## Search among crystals of space group Fmm2 for a target density

Which of 11 crystals of space group Fmm2 has a density of 4.953 g/cm³, within 0.200 g/cm³? The density is calculated with PBE in VASP, one candidate at a time.

For all candidates the mean atomic mass is known and listed below.

```
candidate   mean atomic mass (u)
Mg3CdS4                     39.2
RuSi6                       38.5
ScAl7N8                     21.6
TaBiO                      135.3
Zn3S2                       52.1
Ga3O2                       48.2
GdN                         85.6
SnPb3S4                    108.6
Al6W                        49.4
Mg2C3                       16.9
ZnCd3Se2S2                  78.1
```

The choice is guided by earlier results for crystals of space group Fmm2: a higher mean atomic mass usually comes with a higher density. Starting with ScAl7N8 gives a density of 3.452 g/cm³. The value falls short of the target, so the next candidate has a higher mean atomic mass. Ga3O2, at 48.2 u, gives 4.953 g/cm³. That is close enough to the target, and this crystal is the one looked for.